**Searching among crystals that contain aluminium for a crystal with a chosen effective hole mass**

Which of 11 crystals that contain aluminium has an effective hole mass of 0.77 mₑ, to within 0.02 mₑ? The effective hole mass is calculated for one candidate after another with r2SCAN in VASP 6.6.1. From earlier calculations, minimum direct gap is already known for each candidate:

```
candidate      structure  minimum direct gap (eV)
ScAl2GaN4           P3m1                      3.4
Sc2AlBiO6          P-6m2                      2.3
AlIn7AsP7             Pm                      1.1
YSc2AlN4             R3m                      1.8
AlGaInSb3             Cm                      0.7
Sc3Al3Ga5BN12       P31m                      2.7
Al4Sb3As             R3m                      0.8
Al3GaB2N6           P3m1                      4.1
ScAlB2N4            P3m1                      2.3
Sc4AlIn2N7          I4mm                      0.6
AlGa3As3P           Amm2                      1.4
```

Guiding the choice is a rule from earlier results for crystals that contain aluminium: a larger minimum direct gap mostly comes with a larger effective hole mass.

The search begins with Al4Sb3As, which gives 0.22 mₑ. The value lies below the target. A candidate with a larger minimum direct gap is needed. Sc3Al3Ga5BN12, at 2.7 eV, gives 0.76 mₑ. That matches 0.77 mₑ closely enough, so the search stops after two runs.